**Searching among sulfur vacancies for a target defect formation energy**

To find the crystal among 10 sulfur vacancies whose defect formation energy is 3.54 eV, within 0.08 eV, the candidates were calculated one by one with UPET 0.3.1 at the PET-OMat-S+D3(BJ) level. The table below gives the maximum shift of a host atom for each candidate, taken from earlier calculations.

```
candidate   crystal structure                                                                 defect  max. shift of a host atom (Å)
AlIn3S6                    R3                              S vacancy (site 1 of 2), cell of 29 atoms                            1.1
GaIn3Se3S                P3m1                                            S vacancy, cell of 31 atoms                            0.8
LuHS                   P4/nmm                                            S vacancy, cell of 23 atoms                            0.1
ZrSn4S10                P-3m1                              S vacancy (site 3 of 5), cell of 44 atoms                            0.7
Cd5HgS6                    Cm                              S vacancy (site 3 of 6), cell of 23 atoms                            0.6
Mo4TeSe4S3                 Pm                              S vacancy (site 3 of 3), cell of 23 atoms                            0.1
GaS                  P6_3/mmc  S vacancy, +0.8% biaxial strain in the (0001) plane, cell of 31 atoms                            0.2
Mo2Se3S                  P3m1                                            S vacancy, cell of 23 atoms                            0.1
GeSeS                    P3m1                              S vacancy (site 2 of 2), cell of 23 atoms                            0.4
WS2                  P6_3/mmc                                            S vacancy, cell of 23 atoms                            0.0
```

Since earlier results for sulfur vacancies show that a larger maximum shift of a host atom generally comes with a lower defect formation energy, this was used as a guide in the search. Starting with the S vacancy in Cd5HgS6, the defect formation energy comes out as 2.78 eV. The result is too low, which points to a smaller maximum shift of a host atom. The next candidate is therefore the S vacancy in GaS, with a maximum shift of a host atom of 0.2 Å, and it gives 1.68 eV. The value for the S vacancy in GaS moved away from the target instead of toward it, so the maximum shift of a host atom is not the whole story, and further candidates were tried. Since the result is too low, I chose a crystal with a smaller maximum shift of a host atom next, namely the S vacancy in WS2 (0.0 Å), and it gives 3.57 eV. This meets the target of 3.54 eV within the tolerance, so the search ends with this crystal after three runs.